Screening of crystals that contain selenium for a wanted density of states near the Fermi level

Calculations with rev-vdW-DF2 in Quantum ESPRESSO 7.5 are made for one candidate at a time, to find which of 14 crystals that contain selenium has a density of states near the Fermi level of 0.46 states/eV per atom within 0.03 states/eV per atom.

Values of the volume per atom, obtained in earlier calculations, are given for each candidate in the following table.

```
candidate	structure	volume per atom (Å³)
TaMoSe4	P-6m2	21.343
GeTeSe	P3m1	24.554
Ti2TeSe2S	P3m1	22.648
Ti3Te2Se4	P-3m1	23.099
GaInSe2	I4cm	25.886
NbSeS	P-3m1	20.457
SnSe	NiAs type	27.709
Pt2SnSe6	P-3m1	22.524
TaNbSeS3	P3m1	20.160
CdGeSe	P3m1	23.383
TaSeS	R3m	20.677
SnPbTeSe2	R3m	29.134
TaSe2	R-3m	22.301
TaWSe4	P-6m2	21.283
```

The choice is guided by earlier results for crystals that contain selenium, in which those with a larger volume per atom mostly have a lower density of states near the Fermi level.

1. As the first candidate, Ti3Te2Se4 is calculated, and its density of states near the Fermi level comes out as 0.40 states/eV per atom.
2. As the value is too low, Pt2SnSe6 is calculated next, its volume per atom being smaller at 22.524 Å³. The result is 0.16 states/eV per atom.
3. For Pt2SnSe6, the value departs from the target against expectation. Evidently more than the volume per atom matters, and further candidates are calculated. As the value is too low, TaNbSeS3 is calculated next, its volume per atom being smaller at 20.160 Å³. The result is 0.86 states/eV per atom.
4. A volume per atom of about 21.511 Å³ is estimated for the target by a straight line through the last two points. TaMoSe4, with 21.343 Å³, comes nearest and yields 0.44 states/eV per atom.

With this result, the search is concluded. This crystal meets the target.